We look among 12 films that contain tin for one with an ionisation energy of 6.16 eV, within 0.09 eV. The candidates are calculated one after the other with PBE, using VASP 6.6.1. The table below lists the mean nearest-neighbour distance of each candidate, taken from earlier calculations.

```
candidate          crystal structure   film  mean nearest-neighbour distance (Å)
Si2SnC3(100)                    Imm2  9.7 Å                               1.8974
HfSnO4(010)                   P2_1/m  5.2 Å                               2.0345
CdSnSb2(11-20)                   R3m  4.7 Å                               2.7875
Ge2Sn2Te3Se(010)                  Cm  8.6 Å                               2.7756
MgSnP2(110)                    I-42d  4.2 Å                               2.4460
ZnAg2SnO4(010)                  C2/m  6.4 Å                               2.0341
HfSnS4(110)                     Imma  7.8 Å                               2.4559
SnSiO4(010)                     Cmmm  9.8 Å                               1.8637
TiSnO4(110)                   I4_1md  4.7 Å                               1.8940
Si2GeSnC2(010)                    Cm  3.5 Å                               1.9366
GeSn2Te2Se(11-20)               P3m1  6.5 Å                               2.7402
ZrSnSe4(110)                    Imma  5.4 Å                               2.5606
```

The choice is guided by earlier results for films that contain tin, in which those with a larger mean nearest-neighbour distance mostly have a lower ionisation energy.

For the first candidate, TiSnO4(110), the ionisation energy comes out at 8.00 eV. That is too high, so the next candidate is a crystal with a larger mean nearest-neighbour distance: ZrSnSe4(110), whose mean nearest-neighbour distance is 2.5606 Å. It gives 5.64 eV. The last two results, taken on a straight line, point to a mean nearest-neighbour distance of about 2.4137 Å. We therefore take MgSnP2(110), whose mean nearest-neighbour distance of 2.4460 Å is nearest, and obtain 5.68 eV. Since the value falls short of the target, the next candidate should have a smaller mean nearest-neighbour distance. This is HfSnO4(010), at 2.0345 Å, which yields 6.14 eV. This crystal meets the requirement, and the search is complete.